Control of minimum direct gap in GeTe (R3m) by strain along [0001] under uniaxial stress

Problem: determine the strain along [0001] under uniaxial stress that gives GeTe (R3m) a minimum direct gap of 0.470 eV ± 0.010 eV. Method: PBEsol, as run in GPAW. Runs can be carried out at -1.2, 0, +1.2 and +2.4 %, and at no other setting.

Starting at +2.4 %, the calculation gives 0.580 eV. An extreme setting was used first, and the value it produced is above the target. Because no setting lies further out, the search proceeds inward to +1.2 %, which gives 0.540 eV. The last two results, joined by a straight line, meet the target at about -0.9 %. At -1.2 %, the available setting closest to this, the result is 0.442 eV. A linear estimate gives about -0.5 %. The next run uses the nearest available setting, 0 %, and yields 0.494 eV. Thus no setting qualifies. The target of 0.470 eV is bracketed by -1.2 % and 0 %, adjacent in the list of settings, and both fall outside the tolerance. Closest: 0 %, with 0.494 eV. Linear interpolation between the two results: about -0.6 %.